It was to be determined which of 15 crystals that contain chlorine has an effective hole mass of 1.12 mₑ within 0.04 mₑ. Candidates were calculated one after the other using GPAW at the PBE level. Values of band gap from earlier calculations are collected below for all candidates.

| candidate | structure | band gap (eV) |
|---|---|---|
| Cs2GePbCl6 | P4/mmm | 1.4 |
| NaCl | CsCl type | 4.0 |
| K2CuBiCl6 | Fm-3m | 0.9 |
| Li3AgCl4 | Pm-3m | 1.7 |
| Na4I3Cl | Pm-3m | 3.8 |
| Mn2PCl | R-3m | 0.8 |
| CsSnPbCl5 | Fmmm | 3.1 |
| Na2HCl | P4/mbm | 2.8 |
| CsGeI2Cl | Pmmm | 1.8 |
| Cs2Tl2Cl3F3 | R3m | 2.2 |
| Ag2ICl | R-3m | 0.6 |
| Cs2LaTlCl6 | Fm-3m | 3.9 |
| CuCl | zinc blende | 0.5 |
| Cs2PtI3Cl3 | R3m | 1.2 |
| Ag4I3Cl | Pm-3m | 0.4 |

In earlier results for crystals that contain chlorine, candidates with a larger band gap mostly showed a larger effective hole mass as well. The search is directed accordingly.

The search was started with Li3AgCl4. Its effective hole mass was found to be 0.59 mₑ. A result below the target was obtained, so CsSnPbCl5 was selected, having a larger band gap of 3.1 eV. The calculation gave 2.03 mₑ. Drawing a straight line through the previous two results pointed to a band gap of about 2.2 eV. Among those left, Cs2Tl2Cl3F3 (2.2 eV) was closest. Its result was 1.08 mₑ. This crystal is therefore the one that was sought, and the search is ended.